The task is to find, among 13 crystals that contain iron, one whose net spin moment per atom is 1.64 μB within 0.06 μB. Calculations use TPSS in VASP 6.6.1, one crystal at a time. Before these calculations, each structure was relaxed with PBE.

The density of states near the Fermi level of each candidate, known from earlier calculations:

| candidate | structure | DOS within 0.2 eV of the Fermi level (states/eV per atom) |
|---|---|---|
| FeCo2Pd2 | I4/mmm | 0.8 |
| La2FeBiO6 | P-6m2 | 0.3 |
| MnFeNiPt | Pmmm | 1.0 |
| FeCoPd | P3m1 | 1.1 |
| FeNi | CsCl type | 1.4 |
| La2AlFeO6 | P4/mmm | 0.3 |
| Sc2AlFeO6 | Fm-3m | 0.3 |
| Fe2Co2NiPt | P4/mmm | 0.8 |
| MnFe6Co | P4/mmm | 0.7 |
| Cr3Fe3Ge2 | P-6m2 | 0.8 |
| Cr3Fe3Pb2 | P-6m2 | 0.5 |
| FePdRh2 | P4mm | 1.3 |
| FeNiGe | P6_3/mmc | 1.0 |

Earlier results show a pattern for crystals that contain iron. Those with a higher density of states near the Fermi level mostly also have a larger net spin moment per atom, which guides the next pick.

First: La2AlFeO6, with a net spin moment per atom of 0.23 μB.

Too low, so next is FeCoPd, with its higher density of states near the Fermi level (1.1 states/eV per atom). It comes out at 1.63 μB.

This is the crystal the search was for, and no further candidate is checked.